To find which of 10 crystals of space group P-3m1 has a maximum atomic spin moment of 3.07 μB within 0.05 μB, I calculated the maximum atomic spin moment for one candidate at a time with PW91 in FLEUR. Before these calculations, the structures had been relaxed with a different method, PBE.

The density of states near the Fermi level of every candidate is available from previous calculations, listed below.

| candidate | DOS within 0.2 eV of the Fermi level (states/eV per atom) |
|---|---|
| FePt2 | 0.8 |
| FeCo2 | 1.0 |
| Co2NiRu3 | 1.4 |
| Co3Cu2 | 1.3 |
| Co3Ni2Ag | 1.2 |
| Co3Ni2Pd | 1.2 |
| Ti2CrCN2 | 0.3 |
| Fe3Co2Ni | 1.2 |
| Co3Ni2Cu | 1.1 |
| Mn3Co2Ni | 0.7 |

What helps in picking candidates is that, for crystals of space group P-3m1, earlier results mostly pair a higher density of states near the Fermi level with a smaller maximum atomic spin moment.

I started with Co3Ni2Pd, which gives 1.78 μB. That is too low, so the next candidate should have a lower density of states near the Fermi level: Mn3Co2Ni, with 0.7 states/eV per atom. It gives 3.17 μB. The linear estimate through the last two runs is a density of states near the Fermi level near 0.7 states/eV per atom. The best match left is FePt2, with 0.8 states/eV per atom, giving 3.01 μB. So the search ends without a hit. Going by the results so far and the rule that guided the search, the crystal we want should have a density of states near the Fermi level between 0.7 states/eV per atom and 0.8 states/eV per atom, but none of the candidates left untried falls in that window. The closest we got was FePt2's, at 3.01 μB, after three runs.